Which of 10 crystals of space group C2/m has a minimum direct gap of 4.050 eV, within 0.200 eV? The minimum direct gap is calculated for one candidate at a time. The calculations use PBE+D3(BJ) in CP2K.

Earlier calculations give the formation energy of each candidate. The table lists them.

| candidate | formation energy (eV/atom) |
|---|---|
| Hg6Si2O7 | -1.2278 |
| CaMg2Cl6 | -2.1332 |
| LiBiBr4 | -1.2326 |
| Li2CdGeO4 | -1.6907 |
| In2Si2O7 | -2.2490 |
| BiSbS3 | -0.3838 |
| Sb2S3 | -0.3099 |
| Li2ZnGeO4 | -1.8201 |
| Sb2As2Te3S3 | -0.1350 |
| Sn3Se2S4 | -0.4371 |

The choice is guided by earlier results. In crystals of space group C2/m, the formation energy and the minimum direct gap mostly move in opposite directions. A higher formation energy points to a smaller minimum direct gap.

First comes Sn3Se2S4. Its result is 0.918 eV. The value is too low. The next crystal, CaMg2Cl6, has a lower formation energy: -2.1332 eV/atom. It gives 5.089 eV. Draw a straight line through the last two results. It reaches the target near a formation energy of -1.7107 eV/atom. The closest remaining candidate is Li2CdGeO4, with -1.6907 eV/atom. Its result is 2.062 eV. Use a straight line through the two latest results. It suggests a formation energy of about -1.9813 eV/atom. The nearest candidate left is Li2ZnGeO4, at -1.8201 eV/atom. It gives 2.653 eV. In all, four runs were made. None of them gave the wanted crystal. By the rule that guided the search, its formation energy should be between -2.1332 eV/atom and -1.8201 eV/atom. No untried candidate has a formation energy in that range. The closest value, 5.089 eV, was found for CaMg2Cl6.